Which of 16 films with (11-20) faces has an electron affinity of 6.966 eV, within 0.100 eV? The electron affinity is calculated with TPSS in VASP 6.6.1, one candidate at a time. All structures were first relaxed with PBE. Only then were the listed properties calculated, with a different method. Previous calculations provide the band gap of each candidate. They are listed in the table below.

```json
[
  {"candidate": "MgZnO2(11-20)", "crystal structure": "P3m1", "film": "9.9 Å", "band gap (eV)": 2.2},
  {"candidate": "SnC(11-20)", "crystal structure": "wurtzite", "film": "5.4 Å, H-capped", "band gap (eV)": 3.0},
  {"candidate": "GaInSb2(11-20)", "crystal structure": "P3m1", "film": "9.1 Å", "band gap (eV)": 1.0},
  {"candidate": "GaInAs2(11-20)", "crystal structure": "R3m", "film": "8.4 Å", "band gap (eV)": 1.0},
  {"candidate": "AlInCdO4(11-20)", "crystal structure": "R3m", "film": "8.4 Å", "band gap (eV)": 1.3},
  {"candidate": "AlSb(11-20)", "crystal structure": "wurtzite", "film": "8.8 Å", "band gap (eV)": 1.4},
  {"candidate": "Pb2TeSe(11-20)", "crystal structure": "R-3m", "film": "9.0 Å", "band gap (eV)": 1.1},
  {"candidate": "ZnTe(11-20)", "crystal structure": "wurtzite", "film": "8.7 Å", "band gap (eV)": 2.2},
  {"candidate": "LiBiO3(11-20)", "crystal structure": "R-3c", "film": "8.2 Å", "band gap (eV)": 0.3},
  {"candidate": "Zn2TeSe(11-20)", "crystal structure": "P3m1", "film": "8.4 Å", "band gap (eV)": 2.0},
  {"candidate": "LiTaO3(11-20)", "crystal structure": "R3c", "film": "10.4 Å", "band gap (eV)": 3.6},
  {"candidate": "HgGeAsN(11-20)", "crystal structure": "P3m1", "film": "7.7 Å", "band gap (eV)": 1.0},
  {"candidate": "SiGe(11-20)", "crystal structure": "P3m1", "film": "7.9 Å, H-capped", "band gap (eV)": 1.3},
  {"candidate": "LiAlO2(11-20)", "crystal structure": "R-3m", "film": "12.7 Å", "band gap (eV)": 3.8},
  {"candidate": "Al2AsP(11-20)", "crystal structure": "R3m", "film": "11.9 Å", "band gap (eV)": 1.2},
  {"candidate": "Mg2PCl(11-20)", "crystal structure": "P3m1", "film": "11.9 Å", "band gap (eV)": 1.8}
]
```

For films with (11-20) faces, previous results suggest a simple guide: where the band gap is larger, the electron affinity is mostly smaller. The candidates are picked with this in mind. For ZnTe(11-20), the first candidate, the calculated electron affinity is 3.243 eV. The value is too low. A smaller band gap should help, so LiBiO3(11-20) (0.3 eV) is next. Its result is 6.987 eV. This crystal meets the target of 6.966 eV, and the search stops after two runs.